## Identifying a crystal with a specified minimum direct gap among crystals of two elements

Among 10 crystals of two elements, a crystal is sought whose minimum direct gap lies within 0.050 eV of 1.468 eV. The minimum direct gap is obtained candidate by candidate from WC calculations in ABINIT 10.8.3. Structural relaxation had been carried out in advance with PBE, and the resulting geometries were used as given.

The search can draw on the mean atomic mass, which is known for each candidate and listed below.

```
candidate           mean atomic mass (u)
TiO2 (P6_222)                      26.62
Si3Ge (C2/m)                       39.22
SnO2 (P4_2/mnm)                    50.24
GaP (zinc blende)                  50.35
WO3 (P6/mmm)                       57.96
SnO2 (P6_222)                      50.24
ZnS (P6_3mc)                       48.72
GaN (zinc blende)                  41.87
Al4C3 (R-3m)                       20.57
AlSb (zinc blende)                 74.37
```

For crystals of two elements, a higher mean atomic mass has mostly been accompanied by a smaller minimum direct gap in earlier results. This relation is used to direct the search.

The first candidate is AlSb, whose minimum direct gap comes out as 1.200 eV. Since the value falls short of the target, the next candidate was chosen with a lower mean atomic mass. This is WO3, at 57.96 u, and the result was 1.290 eV. From a linear estimate through the last two points, a mean atomic mass of about 25.50 u is expected to meet the target. TiO2, with 26.62 u, lies closest, and it gave 3.376 eV. A linear estimate from the last two results suggests a mean atomic mass of roughly 55.29 u. The closest remaining candidate is GaP, with 50.35 u, whose calculation yielded 1.458 eV. This crystal is therefore the one sought, and the search is concluded after four runs.